Among 8 crystals of space group P-42m that contain phosphorus, I look for one whose bulk modulus is 60.61 GPa within 2.00 GPa. Each candidate gets its own PET-MAD-S 1.6 calculation in UPET.

For each candidate, the formation energy from earlier calculations is:

\begin{tabular}{lr}
\hline
candidate & formation energy (eV/atom) \\
\hline
Al4Sb2AsP & -0.41 \\
In4Sb2AsP & -0.27 \\
Ga4Sb2AsP & -0.31 \\
In4As2PN & -0.20 \\
B4Sb2AsP & 0.10 \\
In4AsPN2 & -0.08 \\
In4SbAs2P & -0.31 \\
Y4P2Se2S & -1.52 \\
\hline
\end{tabular}

In earlier results for crystals of space group P-42m that contain phosphorus, the bulk modulus was mostly higher when the formation energy was higher. This guides the search.

First I calculate B4Sb2AsP and get 126.13 GPa.

That is too high, so I take a crystal with a lower formation energy next: Y4P2Se2S, whose formation energy is -1.52 eV/atom. It gives 50.12 GPa.

Since this falls short, the next candidate should have a higher formation energy. I choose Al4Sb2AsP, at -0.41 eV/atom, and get 60.25 GPa.

The result lies within the tolerance, so this crystal is the one sought.